The task was to find which of 11 crystals that contain cadmium has a band gap of 1.02 eV, within 0.07 eV. The band gap was calculated for one candidate at a time with PBE in Quantum ESPRESSO 7.5.

The mean atomic mass of each candidate was already known and is listed below.

```
candidate,mean atomic mass (u)
CdHgSeS (Pmm2),106.0
CaCd2P2 (P-3m1),65.4
MgHf2CdO6 (R3),59.0
Ti2CdPb (P4/mmm),103.8
SrCd2P2 (P-3m1),74.9
Cd3Te2Se (P3m1),111.9
MgZnCd2Se4 (Pc),78.8
Cd2P3Cl (C2/c),58.9
VCdAgO4 (Pnma),47.9
Mg2Cd3S5 (R3m),54.6
Ga2CdTe4 (I-4),108.9
```

The candidates were ordered using a trend found in earlier results for crystals that contain cadmium: those with a higher mean atomic mass mostly had a smaller band gap.

Run one was done for Ti2CdPb and gave 0.00 eV. To bring the value up, a lower mean atomic mass was needed. MgZnCd2Se4, at 78.8 u, was calculated and returned 1.02 eV. The requirement was met, and no further crystals were examined.